Using r2SCAN calculations in VASP 6.6.1, one crystal at a time, we look among 11 crystals that contain oxygen for a mean nearest-neighbour distance of 1.9636 Å, within 0.0100 Å.

Before any calculation, the mean atomic mass of all candidates is known. It is listed below.

| candidate | structure | mean atomic mass (u) |
|---|---|---|
| Mg2Sc3AlO8 | R-3m | 24.18 |
| NbAlSn2O6 | Amm2 | 45.33 |
| Ti3WO8 | C2/m | 37.95 |
| TiSnPb2O6 | I4/m | 67.70 |
| Hf2TiVO8 | Cm | 48.65 |
| Ba3HfSn2O9 | P4/mmm | 64.79 |
| K2TaNbO6 | P4mm | 44.80 |
| Y2TaNbO8 | C2 | 48.30 |
| KSrNbPO6 | F-43m | 34.66 |
| ZrSiGe2O8 | Cmmm | 32.71 |
| BaSrHfSnO6 | P4/n | 61.81 |

To guide the choice, we use what earlier results for crystals that contain oxygen show, namely that a higher mean atomic mass usually comes with a larger mean nearest-neighbour distance.

1. First we calculate ZrSiGe2O8 and obtain a mean nearest-neighbour distance of 1.8647 Å.
2. Since the result is too low, we choose K2TaNbO6, whose mean atomic mass of 44.80 u is higher. The calculation gives 2.1130 Å.
3. The straight line through the two latest results meets the target at a mean atomic mass of about 37.53 u. Among the remaining crystals Ti3WO8, with 37.95 u, is closest, and its result is 1.9702 Å.

This crystal is therefore the one we were looking for.